For BaLiAs (P-6m2), the maximum zone-centre phonon frequency without LO shift depends on the biaxial strain in the (0001) plane. Runs with PBE in GPAW 26.7.0 are used to find where it equals 329.4 cm⁻¹, within 4.0 cm⁻¹. Runs are possible at -2.4, -1.2, 0, +1.2 and +2.4 % and at no other setting.

The search starts at −2.4 %, where the value is 380.9 cm⁻¹.

The opening run sat at one end of the range of settings. Its value is too high. This leaves only the settings on one side. The search continues with 0 %, which yields 344.3 cm⁻¹.

A linear estimate from the last two runs puts the target near +1.0 %. We run at +1.2 %, the closest available setting, and obtain 327.1 cm⁻¹.

With this result the target is met within the tolerance. In total the search took three runs.